A target effective hole mass among crystals that contain mercury

This search looks through 15 crystals that contain mercury for an effective hole mass of 0.39 mₑ, within 0.03 mₑ. I ran r2SCAN calculations in VASP for one candidate after another.

Earlier calculations provide the minimum direct gap for all candidates. I list them here.

| candidate | structure | minimum direct gap (eV) |
|---|---|---|
| Zn3HgTe4 | P3m1 | 0.819 |
| Mg5Hg2Te6Se | Imm2 | 1.645 |
| Zn7HgTe7Se | Pm | 0.996 |
| Mg2Zn3HgS6 | P3m1 | 1.478 |
| HgP4 | P2_1/c | 0.920 |
| MgHg7O8 | Cm | 0.458 |
| ZnHg2PbTe4 | R3m | 0.498 |
| MgHgGe2As4 | I-4 | 0.306 |
| Mg2HgSe2S | Cmc2_1 | 2.041 |
| Li4HgP2 | R-3m | 1.786 |
| Cd2HgTe2Se | I-4m2 | 0.353 |
| Mg2BeCd2HgTe6 | Pm | 1.543 |
| ZnCdHgTe3 | Imm2 | 0.639 |
| MgHgSe2 | P6_3mc | 0.644 |
| CsHgAs3O6 | R3 | 2.200 |

Among crystals that contain mercury, earlier results indicate that a larger minimum direct gap usually comes with a larger effective hole mass. This tells me which candidate to try.

I started with CsHgAs3O6 and obtained 0.93 mₑ. Since the value exceeds the target, I took Mg2Zn3HgS6, whose minimum direct gap is smaller at 1.478 eV. The result was 0.57 mₑ. By a linear estimate from the last two results, the target corresponds to a minimum direct gap near 1.117 eV. The closest candidate left is Zn7HgTe7Se, at 0.996 eV. It gave 0.27 mₑ. None of the candidates met the target of 0.39 mₑ. From the search rule and the results of three runs, I expect the wanted crystal to have a minimum direct gap between 0.996 eV and 1.478 eV. No untried candidate lies in that interval. My closest result is 0.27 mₑ, for Zn7HgTe7Se.